The target was a density of 5.34 g/cm³ for InAs (wurtzite), within 0.01 g/cm³, reached by varying the strain along [1-100] under uniaxial stress. The calculations used PBE in VASP. Runs were possible only at -2, -1, 0, +1 and +2 %.

The search started at 0 %, which gave 5.31 g/cm³. The last value came out too low. As stretching a crystal usually lowers its density, the appropriate side was clear, and −2 % produced 5.36 g/cm³. The last two results, joined by a straight line, pointed to about −1.2 %. The nearest setting was −1 %, which gave 5.34 g/cm³. The result fell inside the tolerance, so no further runs were made. The search took three runs.

The table below records every run from this study in the order it was carried out.

| strain (%) | density (g/cm³) |
|---|---|
| 0 | 5.31 |
| −2 | 5.36 |
| −1 | 5.34 |